For Si (P6_3/mmc), which thickness of a hydrogen-capped film with (10-11) faces gives an ionisation energy of 4.936 eV? Within 0.030 eV is close enough. Calculations with HSE12s in the unnamed plane-wave code will tell. The structures were relaxed beforehand with HSE06. Calculations can be run at 4.4, 7.3, 10.3 and 13.2 Å, and at no other setting.

A first calculation at 10.3 Å gives 5.021 eV. That is too high. A second point is needed to see the trend. At 13.2 Å the value is 4.928 eV. That is close enough to 4.936 eV. The search stops after two runs.